The task is to find the biaxial strain in the (100) plane at which the minimum direct gap of AlGaInN3 (Cc) reaches 2.50 eV, within 0.02 eV. We answer this with HSE06@PBE calculations in GPAW. The crystal structures were relaxed beforehand with PBEsol, a different method from the one used for these values. In this workflow the setting can take the values -1.2, 0, +1.2 and +2.4 % and nothing in between.

A first run at −1.2 % yields 2.96 eV. The first run used the setting at one end of the available range, and its result was too high. That leaves only the settings on one side, so the workflow moves on to 0 %, which gives 2.89 eV. Still short of the target after a step in the right direction, we go on to +1.2 %. The result is 2.71 eV. A straight line through the last two runs reaches the target at about +2.6 %. The nearest setting available is +2.4 %, which gives 2.51 eV. This meets the target within the tolerance, and the search is complete after four runs.